## On the strain along [110] under uniaxial stress required for a given volume per atom of Na2Zn2SeC (P4mm)

Calculations with PBEsol, performed in VASP, are used to determine the strain along [110] under uniaxial stress at which Na2Zn2SeC (P4mm) attains a volume per atom of 17.327 Å³, to within 0.020 Å³. The set of settings at which calculations were possible is limited to -1.5, 0, +1.5 and +3 %.

The first calculation, at 0 %, gives 17.488 Å³. The value obtained so far is too high. Since stretching a crystal usually gives it more volume, the next run uses -1.5 %, which gives 17.341 Å³. This lies within the tolerance around the target of 17.327 Å³, and the search ends after two runs.